# Search over biaxial strain in the (001) plane for a target density of Ge (diamond)

At which biaxial strain in the (001) plane does the density of Ge (diamond) reach 5.52 g/cm³, within 0.02 g/cm³? Calculations with Tersoff in LAMMPS are used to find it. The available settings are -2.4, -1.2, 0, +1.2 and +2.4 %, and runs at any other setting are not possible.

The first run, at +1.2 %, gives 5.24 g/cm³.
Stretching a crystal usually lowers its density. With the value too low, −1.2 % is the next setting, and it yields 5.42 g/cm³.
From the last two runs, a linear estimate gives roughly −2.5 %. The closest setting that can be used is −2.4 %. It yields 5.51 g/cm³.
This matches the target within tolerance. Three runs in total.